Calculations with WC in PySCF are used to find which of 8 crystals that contain gallium reaches a minimum direct gap of 3.6 eV, within 0.1 eV. We go through the candidates one by one. The crystal structures were relaxed beforehand with PBE, a different method from the one used for these values.

Each candidate comes with a known mean atomic mass, as listed here.

| candidate | mean atomic mass (u) |
|---|---|
| Al6GaBAs8 (P-42m) | 52.61 |
| GaN (wurtzite) | 41.87 |
| Ga3AlN4 (P-43m) | 36.52 |
| ScAl2GaO6 (R3) | 26.46 |
| GaAlAs2 (P-4m2) | 61.64 |
| GaAlN2 (P-4m2) | 31.18 |
| ScAl2GaN4 (Pm) | 28.08 |
| Al2GaInO6 (R3) | 33.45 |

In earlier results for crystals that contain gallium, crystals with a higher mean atomic mass mostly show a smaller minimum direct gap. The choice of candidate follows this trend. The first candidate is GaAlN2, which gives 2.6 eV. The value is below the target. We therefore choose ScAl2GaO6, which has a lower mean atomic mass of 26.46 u, and obtain 4.1 eV. Drawing a straight line through the last two results, we expect the target near a mean atomic mass of 28.03 u. The closest remaining candidate is ScAl2GaN4 at 28.08 u, and it gives 3.2 eV. No crystal turned up this time. Taken together, the results and the search rule point to a mean atomic mass between 26.46 u and 28.08 u. Yet every candidate still untried lies outside that interval. So the search closes here, and the best result remains that of ScAl2GaN4, with 3.2 eV.